### Search over biaxial strain in the (001) plane for a wanted volume per atom of Sn2PClO4 (Ama2)

Runs with PET-OMAD-S in UPET were made to find the biaxial strain in the (001) plane at which Sn2PClO4 (Ama2) had a volume per atom of 17.677 Å³, within 0.040 Å³. Calculations could be carried out only at -1.6, -0.8, 0, +0.8 and +1.6 %.

Starting at 0 %, the calculated value was 17.281 Å³. At this point the result was too low. It is known that stretching a crystal usually gives it more volume. The search therefore moved to +0.8 %, which gave 17.470 Å³.

From the last two runs, a linear estimate placed the target near +1.68 %. The nearest available setting, +1.6 %, gave 17.667 Å³. The tolerance was met at this point, and the search ended.